For SiO2 (Ima2), I searched for the biaxial strain in the (001) plane that brings the volume per atom to 17.7 Å³ ± 0.1 Å³. All runs used PBEsol in GPAW 26.7.0. I can only run calculations at the following settings: -1.6, -0.8, 0, +0.8 and +1.6 %.

The first run, at 0 %, gave 18.1 Å³. The last value was too high. Because stretching a crystal usually gives it more volume, I chose −1.6 % for the next run, and it gave 17.5 Å³.

The linear estimate from the two latest runs is −1.07 %. Taking the nearest setting, −0.8 %, I obtained 17.8 Å³. The result lies within the tolerance of the target, so no further runs are needed.